The question was which of 11 films with (11-20) faces that contain tellurium had an electron affinity of 2.506 eV, within 0.050 eV. We calculated the electron affinity one candidate at a time, with LAK in VASP. The crystal structures had been relaxed with PBEsol before these calculations.

We started from earlier results. The table gives the band gap for each candidate.

```
candidate           crystal structure                    film  band gap (eV)
LiInTe2(11-20)                   P3m1                   9.0 Å           1.66
Mg2TeS(11-20)                       –   9 Å, S at the surface           3.55
CdHgTeSe(11-20)                     –  9 Å, Se at the surface           1.06
Ge5Te2Se2S(11-20)                 R3m                   8.0 Å           0.74
Pb2TeSe(11-20)                   R-3m                   8.9 Å           1.29
HgCdTe2(11-20)                      –  9 Å, Te at the surface           1.27
MgCd4Te2Se3(11-20)                R3m                   6.6 Å           2.11
MgZnCd3Te5(11-20)                 R3m                   9.0 Å           2.23
CaMgTe2(11-20)                   P3m1                  11.8 Å           3.00
ZnCdTeSe(11-20)                  P3m1                   4.3 Å           2.83
Pb5TeSe2S2(11-20)                R-3m                   8.6 Å           1.46
```

The choice followed earlier results for films with (11-20) faces that contain tellurium. In these, the electron affinity was mostly smaller where the band gap was larger.

A first calculation on MgCd4Te2Se3(11-20) gave an electron affinity of 3.631 eV. The result was above the target. We chose CaMgTe2(11-20), whose band gap was larger at 3.00 eV. It gave 2.516 eV. This was the crystal we were looking for. The search stopped.